At which pressure does the lattice parameter c of Ta2Nb3As5 (C2/m) reach 9.18 Å, within 0.02 Å? r2SCAN calculations in the unnamed code answer this. The answer is limited to the computed settings, which are 0, 3, 6 and 9 GPa.

A first calculation at 0 GPa yields 9.40 Å.

The value so far is too high. Since pressure usually shortens the lattice parameters, the next run uses 6 GPa, which gives 9.17 Å. This value is close enough to 9.18 Å, so no further runs are needed. Total: two runs.